**Adjusting strain along [0001] under uniaxial stress to reach a chosen band gap in Zn4CdSe4S (R3m)**

Question: at which strain along [0001] under uniaxial stress does the band gap of Zn4CdSe4S (R3m) reach 0.763 eV, within 0.008 eV? Calculations with PBE in Quantum ESPRESSO 7.5 are used to find out. The available settings are -1.5, -0.75, 0, +0.75 and +1.5 %, and no others can be run.

First run at 0 %: 0.725 eV. The value is below the target. To learn the direction, +1.5 % is tried next and gives 0.642 eV. Drawing a straight line through the two latest results points to roughly -0.69 %. At -0.75 %, the nearest setting, the value is 0.762 eV. That is within the tolerance of the target, so the search stops here.

For reference, here is the full list of runs so far, oldest first.

| strain (%) | band gap (eV) |
|---|---|
| 0 | 0.725 |
| 1.5 | 0.642 |
| -0.75 | 0.762 |